Our question concerns YInF6 (P4/mmm): what biaxial strain in the (110) plane brings its strain normal to the plane to 1.015 %, give or take 0.100 %? To find out, we run r2SCAN calculations in the unnamed plane-wave code. Keep in mind that runs are available only at -1.5, -0.75, +0.75 and +1.5 %, so the answer has to be one of these values.

We begin with a run at +1.5 %, which gives −1.461 %. Our current result is too low, and we know that a crystal that is stretched in a plane usually gets thinner across it. This tells us which side of the range to search, and the next run, with +0.75 %, gives −0.747 %.

A straight line through the last two runs reaches the target at about −1.10 %. The nearest available setting is −0.75 %, and it gives 0.686 %. Since the last step helped but fell short, we take a further step to −1.5 %. The result is 1.403 %. At this point the search stops without success: the settings −1.5 % and −0.75 % are adjacent, their results bracket the target of 1.015 %, and both lie outside the tolerance. The nearest result belongs to −0.75 % and is 0.686 %. A straight line through the two points crosses the target near −1.09 %.